# Matching a target ionisation energy within a set of films with (100) faces

Among 9 films with (100) faces, we look for an ionisation energy of 5.767 eV. A deviation of up to 0.060 eV is accepted. Candidates are calculated one by one with r2SCAN, using VASP 6.6.1.

The table lists the band gap for each candidate. These values come from earlier calculations.

```json
[
  {"candidate": "ZnCd2Se2S(100)", "crystal structure": "I-4m2", "film": "4.2 Å", "band gap (eV)": 2.4},
  {"candidate": "GaInAg2Se4(100)", "crystal structure": "I-4", "film": "9.0 Å", "band gap (eV)": 0.9},
  {"candidate": "SnPbTeSe(100)", "crystal structure": "P4/nmm", "film": "6.6 Å", "band gap (eV)": 0.4},
  {"candidate": "Li2GePbS4(100)", "crystal structure": "I-42m", "film": "6.5 Å", "band gap (eV)": 2.3},
  {"candidate": "LaCuSO(100)", "crystal structure": "P4/nmm", "film": "3.9 Å", "band gap (eV)": 1.6},
  {"candidate": "Mg2SeS(100)", "crystal structure": "Pmmn", "film": "5.6 Å", "band gap (eV)": 1.0},
  {"candidate": "SnPb2Se3(100)", "crystal structure": "Immm", "film": "4.3 Å", "band gap (eV)": 1.7},
  {"candidate": "ZrSO(100)", "crystal structure": "P4/nmm", "film": "5.4 Å", "band gap (eV)": 2.0},
  {"candidate": "Al2Ga3As5(100)", "crystal structure": "I-4m2", "film": "8.0 Å", "band gap (eV)": 1.4}
]
```

We use a trend from earlier results. In films with (100) faces, the ionisation energy is mostly higher when the band gap is larger.

1. The search begins with SnPb2Se3(100), which gives 4.906 eV.
2. Below the target. Next candidate: Li2GePbS4(100), with a larger band gap of 2.3 eV. Result: 6.568 eV.
3. A straight line through the last two results reaches the target at a band gap near 2.0 eV. The closest candidate still left is ZrSO(100) (2.0 eV), which gives 5.909 eV.

The search ends here without a match. The results so far and the search rule place the wanted band gap between 1.7 eV and 2.0 eV. No untried candidate falls in that range. The closest result is that of ZrSO(100), at 5.909 eV.